**Searching crystals of three elements for a target density of states near the Fermi level**

Among 12 crystals of three elements, one with a density of states near the Fermi level of 0.36 states/eV per atom (tolerance 0.02 states/eV per atom) is sought. Each candidate is calculated separately, LDA+SOC in FLEUR. The calculations used structures previously relaxed with PBEsol.

The table lists the mean atomic mass, known beforehand, for each candidate.

<table>
<tr><th>candidate</th><th>mean atomic mass (u)</th></tr>
<tr><td>LiInO (P4/mmm)</td><td>45.9</td></tr>
<tr><td>CaAlGe (P-6m2)</td><td>46.6</td></tr>
<tr><td>La3AlN (Pm-3m)</td><td>91.5</td></tr>
<tr><td>Al2CuIr (P4/mmm)</td><td>77.4</td></tr>
<tr><td>SrAlGe (P-6m2)</td><td>62.4</td></tr>
<tr><td>TaAgRu2 (Heusler)</td><td>122.7</td></tr>
<tr><td>TiTaN2 (P-3m1)</td><td>64.2</td></tr>
<tr><td>NiPt2Si6 (Immm)</td><td>68.6</td></tr>
<tr><td>Co2NiSi6 (Immm)</td><td>38.3</td></tr>
<tr><td>NaAlGe (P4/nmm)</td><td>40.9</td></tr>
<tr><td>BaAlGe (P-6m2)</td><td>79.0</td></tr>
<tr><td>AlInAs2 (P4/mmm)</td><td>72.9</td></tr>
</table>

The choice of candidates follows a trend seen earlier for crystals of three elements. Those with a higher mean atomic mass mostly have a higher density of states near the Fermi level.

The first candidate is NaAlGe. Its density of states near the Fermi level comes out as 0.15 states/eV per atom. The result is too low. Moving to a higher mean atomic mass, SrAlGe at 62.4 u gives 0.42 states/eV per atom. The result is too high. Moving to a lower mean atomic mass, CaAlGe at 46.6 u gives 0.35 states/eV per atom. This crystal is the one that was looked for, and the search ends.